**Selecting from crystals that contain sulfur by effective hole mass**

Task: among 14 crystals that contain sulfur, find one whose effective hole mass is 0.088 mₑ, within 0.020 mₑ. Candidates are computed one after another. We use HSE06 in VASP 6.6.1. The geometry of each crystal was first relaxed with PBEsol. The band gaps below are taken from earlier calculations, one per candidate.

<table>
<tr><th>candidate</th><th>structure</th><th>band gap (eV)</th></tr>
<tr><td>ZnCu2GeS4</td><td>I-4</td><td>1.912</td></tr>
<tr><td>MgZn3Se2S2</td><td>Cmm2</td><td>2.984</td></tr>
<tr><td>In2AgAuS4</td><td>P222_1</td><td>0.803</td></tr>
<tr><td>AgHS</td><td>Pmc2_1</td><td>2.190</td></tr>
<tr><td>Zn4Te2SeS</td><td>Cm</td><td>1.922</td></tr>
<tr><td>Zn3PbSe2S2</td><td>Cmm2</td><td>1.535</td></tr>
<tr><td>Ag2HgSnSe3S</td><td>Cm</td><td>0.452</td></tr>
<tr><td>Ca2Hf2S3O3</td><td>Fmm2</td><td>2.567</td></tr>
<tr><td>Hg6TeS5</td><td>P31m</td><td>0.306</td></tr>
<tr><td>Zn3CdSe2S2</td><td>Cmm2</td><td>2.436</td></tr>
<tr><td>Zn2Cu4SiGeS8</td><td>C2</td><td>2.148</td></tr>
<tr><td>Li2HgSnSe3S</td><td>Cm</td><td>1.881</td></tr>
<tr><td>ZnCu2SiS4</td><td>I-4</td><td>3.031</td></tr>
<tr><td>Cd4Te2SeS</td><td>Cm</td><td>1.381</td></tr>
</table>

For crystals that contain sulfur, band gaps and effective hole masses mostly rise together in earlier results. So a larger band gap points to a larger effective hole mass. The choice follows this rule.

1. We start with AgHS. The result is 0.658 mₑ.
2. This is too high. So a crystal with a smaller band gap comes next. That is Hg6TeS5, with a band gap of 0.306 eV. It gives 0.096 mₑ.

This crystal fits. The search is complete after two runs.